### Which of the crystals of three elements has the wanted minimum direct gap

Among 14 crystals of three elements, a crystal with a minimum direct gap of 7.9 eV, within 0.2 eV, is sought. Each minimum direct gap comes from a PBEsol calculation in Quantum ESPRESSO, done one candidate after another.

For the candidates, earlier calculations provide the formation energy listed here.

| candidate | structure | formation energy (eV/atom) |
|---|---|---|
| MgHgSe2 | P6_3mc | -0.6873 |
| Li2CuBr3 | P-3m1 | -1.1660 |
| NaGaSe2 | I-42d | -0.8213 |
| Ga3AlN4 | P-43m | -0.8204 |
| MgHf2O5 | Cmcm | -3.4003 |
| FeAsS | P2_1/c | -0.5940 |
| NaLi2P | Heusler | -0.5587 |
| ZnCd3S4 | P3m1 | -0.6531 |
| AlHO2 | Pa-3 | -2.2520 |
| Al3Ga2P5 | Imm2 | -0.5064 |
| Zn3Te2Se | I-4m2 | -0.4626 |
| SrCu2S2 | I4/mmm | -0.9602 |
| BaTiO3 | cubic perovskite | -3.2213 |
| Li2HfF6 | P-31m | -3.4898 |

The choice is guided by earlier results for crystals of three elements: those with a higher formation energy mostly have a smaller minimum direct gap.

NaLi2P is the first candidate. Its minimum direct gap is 2.4 eV. Since the result is too low, Li2HfF6 is chosen for its lower formation energy (-3.4898 eV/atom). It gives 7.8 eV. This matches the target of 7.9 eV within the tolerance, and after two runs the crystal sought has been found.